The question addressed here is which biaxial strain in the (111) plane yields a mean nearest-neighbour distance of 2.4374 Å for CsCdF3 (cubic perovskite), within 0.0007 Å. It is answered by r2SCAN calculations in VASP. The settings accessible to the calculations are restricted to 0, +1, +2 and +3 %.

At 0 %, a value of 2.4298 Å is obtained. It is known that stretching a crystal usually moves its atoms apart. With the value so far too low, +2 % was therefore calculated next, giving 2.4379 Å. This is within the tolerance of the target, 2.4374 Å, and the search was ended after two runs. By interpolating between the calculated points, a setting of about +1.88 % is estimated for a value of exactly 2.4374 Å.